This section describes a search for the pressure at which the calculated minimum direct gap of GaAl3N4 (Pm-3m) equals 1.84 eV within 0.02 eV. All runs used PBEsol as implemented in CP2K. Runs are available at 0, 4, 8 and 16 GPa and at no other settings.

Starting at 0 GPa, we obtain 1.72 eV. An undershoot at the very first run, which used the outermost setting, leaves a single direction open. Moving one step in that direction, to 8 GPa, gives 1.97 eV.

The last two values, joined by a straight line, point to about 3.8 GPa. Since 4 GPa is the closest available setting, it was used next and gives 1.85 eV. With the target of 1.84 eV now matched within the tolerance, the search ends after three runs.